**Mean nearest-neighbour distance of crystals of space group C2/m that contain oxygen: search for a target value**

The aim is a crystal among 10 crystals of space group C2/m that contain oxygen whose mean nearest-neighbour distance is 2.02 Å, within 0.02 Å. The mean nearest-neighbour distance is obtained with SevenNet-0+D3(BJ) in SevenNet for one candidate after another. Below, each candidate is listed with its known mean atomic mass.

| candidate | mean atomic mass (u) |
|---|---|
| Nb4Cu2O11 | 39.69 |
| BaSnP2O8 | 37.16 |
| YCu3Bi2O6 | 66.12 |
| H4C9N2O | 9.76 |
| La2ScAlO6 | 44.58 |
| Sr2TaInO6 | 56.70 |
| ScGaCu2O4 | 38.22 |
| Li2Nb4O11 | 33.03 |
| Ba2LaNbO6 | 60.25 |
| Mg5ZnO6 | 23.57 |

For crystals of space group C2/m that contain oxygen, earlier results link the mean atomic mass to the mean nearest-neighbour distance: where the mean atomic mass is higher, the mean nearest-neighbour distance is mostly larger. The choice of candidates follows this.

1. The first candidate is H4C9N2O, with a mean nearest-neighbour distance of 1.21 Å.
2. This is too low, so a crystal with a higher mean atomic mass is next: Sr2TaInO6, at 56.70 u. It gives 2.11 Å.
3. Since the value is above the target, La2ScAlO6 is chosen for its lower mean atomic mass of 44.58 u. Its result is 2.03 Å.

This is the crystal that was looked for, and the search ends.